## Crystals of space group C2/m with a given density

The density of 10 crystals of space group C2/m is calculated one by one with SevenNet-l3i5 in SevenNet until one comes to 8.16 g/cm³ within 0.40 g/cm³. Candidates listed with their known mean atomic mass:

```
candidate	mean atomic mass (u)
NiPtRu2	114
Y2Si2O7	31
Ca2BiSbO6	51
Nb2S5	49
AgAu3Pd2	152
YScIn2N4	52
NbWGe4	95
Zr2HfN3	67
AlGa6N7	39
HfTi3S2O6	40
```

In earlier results for crystals of space group C2/m, those whose mean atomic mass is higher mostly have a higher density. The selection follows this rule, restricted to crystals of space group C2/m.

The first candidate is Ca2BiSbO6, with a density of 5.85 g/cm³.

The next candidate, Zr2HfN3, has a higher mean atomic mass of 67 u and gives 9.23 g/cm³.

A straight line through the last two results puts the target at a mean atomic mass of about 62 u. YScIn2N4 comes nearest among those left (52 u) and gives 6.65 g/cm³.

The search did not find the wanted crystal. Its mean atomic mass should fall between 52 u and 67 u, going by the rule followed and the results from three runs. No candidate left untried lies in that interval. The closest result was for Zr2HfN3, with 9.23 g/cm³.